The question was at which biaxial strain in the (0001) plane the strain normal to the plane of Al2GaInO6 (R3) reached 0.555 %, within 0.100 %. It was answered with SevenNet-0 calculations in SevenNet. Runs were available for -1.5, -0.75, +0.75 and +1.5 %, and only for these.

At +1.5 %, the starting point, the result was -1.034 %. The result up to this point was too low, and a crystal that is stretched in a plane usually gets thinner across it. The search accordingly moved to -0.75 %, where the value was 0.527 %. This lay close enough to 0.555 %, and the search was ended after two runs.